Finding the share of S replaced by Se that gives FeS (single layer) a target mean nearest-neighbour distance

The aim was a mean nearest-neighbour distance of 2.132 Å for FeS (single layer), to within 0.005 Å, by adjusting the share of S replaced by Se. The calculations used LDA in CP2K 2026.2. It should be said that the calculations are restricted to 0, 25, 50 and 100 %.

At 25 %, the calculation gives 2.144 Å. That is too high, and a single run does not show which way to go, so the next run was at 0 %. It gave 2.131 Å. This lies within the tolerance, so the search ends here. For reference, interpolation between the calculated points puts the exact value of 2.132 Å at roughly 1.9 %.